From a set of 10 crystals of space group P-6m2, a crystal with a minimum optical phonon frequency of 51.01 cm⁻¹, within 6.00 cm⁻¹, is to be found by successive PBEsol calculations with VASP. Values of the bulk modulus from earlier calculations are given below for all candidates.

```
candidate,bulk modulus (GPa)
ZrHfC2,243
Ba3SeS2,43
VSnH,135
Fe2AsI,52
RbGe2AsBr2,36
KPb2PCl2,35
Co2CuAg,171
In3IBr2,18
CsSr2AsCl2,26
BaAlSi,52
```

Candidates are selected on the basis that, for crystals of space group P-6m2, earlier results mostly link a higher bulk modulus with a higher minimum optical phonon frequency. For ZrHfC2, chosen as the starting candidate, the minimum optical phonon frequency is found to be 189.81 cm⁻¹. A lower bulk modulus is sought next because the value is too high, and Fe2AsI, with a bulk modulus of 52 GPa, gives 90.05 cm⁻¹. The result lies above the target, and the next candidate is therefore In3IBr2, whose bulk modulus is lower at 18 GPa. A value of 37.20 cm⁻¹ is obtained. The target is estimated at a bulk modulus of about 27 GPa by a straight line through the last two points, and CsSr2AsCl2, with 26 GPa, is the closest remaining choice. It gives 33.96 cm⁻¹. Contrary to expectation, the result for CsSr2AsCl2 departs further from the target. The bulk modulus thus provides only a partial guide, and the search goes on. A higher bulk modulus is sought next because the value is too low, and Ba3SeS2, with a bulk modulus of 43 GPa, gives 53.16 cm⁻¹. With this value, the target of 51.01 cm⁻¹ is reached, and this crystal was taken as the answer after five runs.